This search looked for a crystal among 11 crystals of space group Imm2 with a Debye temperature of 770.87 K, within 20.00 K. The Debye temperature was computed one candidate at a time, with SevenNet-0+D3(BJ) in SevenNet.

The table below gives the mean atomic mass of every candidate, which was known before the search.

```
candidate   mean atomic mass (u)
Al2InP3                     43.6
Zr2SiSnO8                   38.1
Ti2SiSnO8                   30.9
Al5Sb4As                    69.7
AlInCu2O4                   41.6
Al2Ga2InP5                  46.3
Hf2SiSnO8                   52.6
In5Sb4As                   113.6
SrHf2PbO6                   74.8
Ti2SiGeO8                   27.0
Zn5SeS4                     53.4
```

Earlier results showed a trend for crystals of space group Imm2: those with a higher mean atomic mass mostly had a lower Debye temperature. This guided which candidate was tried. The search began with Ti2SiSnO8. Its Debye temperature came out as 687.08 K. Since the result was below the target, I moved to a lower mean atomic mass and took Ti2SiGeO8 (27.0 u). This gave 775.43 K. This crystal was therefore the one sought, found after two runs.